# Finding the strain along [010] under uniaxial stress that gives TiVGe4 (F222) the wanted volume per atom

The target is a volume per atom of 14.97 Å³ for TiVGe4 (F222), within 0.02 Å³. I varied the strain along [010] under uniaxial stress and calculated each setting with PBEsol in VASP. Any run would have to use one of 0, +1, +2 and +3 %.

At 0 %, the first result is 14.85 Å³. The current value is too low. The relevant fact here is that stretching a crystal usually gives it more volume. Following it, the next setting is +2 %. That run gives 15.08 Å³. A linear estimate through the last two runs points to about +1.0 %. +1 % is the nearest setting available, and it gives 14.97 Å³. That is within the tolerance, so the search stops here.